This search runs through 13 crystals of space group Pmmm, one calculation at a time, until one has a density of states near the Fermi level of 0.441 states/eV per atom, within 0.040 states/eV per atom. All calculations use r2SCAN in VASP. Before these calculations, each structure was relaxed with another method, PBE.

The mean atomic mass needs no new calculation, since it is known for every candidate. Here it is.

| candidate | mean atomic mass (u) |
|---|---|
| Mn2Al4NiHg | 59.6 |
| Pd5Pt | 121.2 |
| ZnCuSO | 44.2 |
| Ga2Fe3Ag3 | 78.8 |
| CdSb | 117.1 |
| Cd2Co3Ni3C2 | 60.2 |
| CuRh3 | 93.1 |
| MnCo3 | 57.9 |
| MgMn2Al4Ni | 37.6 |
| Mn2HgGe | 95.8 |
| TaCoIrRu | 133.3 |
| Co2NiIr | 92.2 |
| CuPt3 | 162.2 |

The choice of candidates is guided by what earlier results show for crystals of space group Pmmm: a higher mean atomic mass usually comes with a higher density of states near the Fermi level.

We start with CdSb. Its density of states near the Fermi level is 0.498 states/eV per atom. The last result lies above the target, which calls for a lower mean atomic mass. The candidate Mn2HgGe, at 95.8 u, yields 0.667 states/eV per atom. With Mn2HgGe, the value went the wrong way despite the rule of thumb. Clearly the mean atomic mass is not the only factor, and the search continues. To bring the value down toward the target, we take Ga2Fe3Ag3, with a lower mean atomic mass of 78.8 u. Its result is 0.668 states/eV per atom. Contrary to what the mean atomic mass suggested, Ga2Fe3Ag3 takes the result further from the target. The rule of thumb has its limits, and we carry on. To bring the value down toward the target, we take Cd2Co3Ni3C2, with a lower mean atomic mass of 60.2 u. Its result is 0.628 states/eV per atom. To bring the value down toward the target, we take ZnCuSO, with a lower mean atomic mass of 44.2 u. Its result is 0.416 states/eV per atom. With this, the target of 0.441 states/eV per atom is met within the tolerance, and the search among the crystals is over.